Target: a surface energy of 2.501 J/m² for WSi2 (I4/mmm), to within 0.004 J/m², by varying the thickness of a film with (101) faces. Calculations were done with PBEsol in GPAW. Calculations can only be run at the following settings: 5.9, 8.9, 11.9 and 14.8 Å.

Starting at 8.9 Å, we obtain 2.434 J/m². Too low, but a single run gives no direction, so we added a run at 14.8 Å. It gives 2.415 J/m². This went in the wrong direction. Turning to the other side, the run at 5.9 Å gives 2.500 J/m². That falls within the tolerance, which ends the search after three runs.